The aim here is to find the thickness of a film with (11-20) faces at which Al2SbP (P3m1) has an ionisation energy of 4.949 eV, to within 0.030 eV. The runs were done with r2SCAN in the unnamed plane-wave code. Bear in mind that we can only look at 6.1, 10.2, 14.3 and 18.4 Å, since those are the settings for which runs can be done here.

At 10.2 Å, the starting point, the result is 5.163 eV. The value is above the target. With only one point the direction is not yet known, so we tried 6.1 Å next and got 5.337 eV. The last step went the wrong way, so the next run is at 18.4 Å, on the other side. It gives 4.836 eV. With the target bracketed by 10.2 Å and 18.4 Å, the next setting is 14.3 Å, between them. The result is 4.941 eV. The search is finished: the result lies within the tolerance, reached in four runs.